Determination of the share of In replaced by Al at which GaIn3P4 (Pm) attains a target bulk modulus

The aim was to find the share of In replaced by Al for which the bulk modulus of GaIn3P4 (Pm) equals 81 GPa to within 1 GPa. To this end, PET-MAD-S 1.6 calculations were run with UPET 0.3.1. Calculations can be performed only at the following settings: 0, 33.3, 66.7 and 100 %.

A first calculation was made at 33.3 %, yielding 72 GPa. With the value below the target and only one run available, a second point was required. At 100 %, 81 GPa was obtained. This lies within the tolerance, and the search is ended.